**Screening crystals of space group P3m1 by volume per atom**

Among 9 crystals of space group P3m1, the search looks for a volume per atom of 18.54 Å³, within 0.40 Å³. Each candidate receives its own calculation with GFN1-xTB in tblite. Each candidate comes with a known mean atomic mass, given below.

| candidate | mean atomic mass (u) |
|---|---|
| AlGa5As6 | 68.8 |
| AlGa3SbAs3 | 72.8 |
| Al2Ga4SbAs5 | 69.1 |
| TaWMo2Se8 | 99.0 |
| Ga5InAs3P3 | 65.1 |
| GaInP2 | 61.6 |
| Si4GeC3 | 27.6 |
| B8PN7 | 13.5 |
| AlInAsP3 | 51.6 |

Among crystals of space group P3m1, a higher mean atomic mass mostly goes with a larger volume per atom, according to earlier results. The search uses this to choose candidates.

AlGa5As6 comes first and gives 23.68 Å³. That is too high, so the next candidate has a lower mean atomic mass: AlInAsP3, with a mean atomic mass of 51.6 u. It gives 22.25 Å³. The value is too high, so Si4GeC3, with a lower mean atomic mass of 27.6 u, comes next and gives 14.37 Å³. The search ends without a match. The results so far and the rule that guides the search place the wanted crystal at a mean atomic mass between 27.6 u and 51.6 u, but no untried candidate falls in that range. The closest result belongs to AlInAsP3, at 22.25 Å³.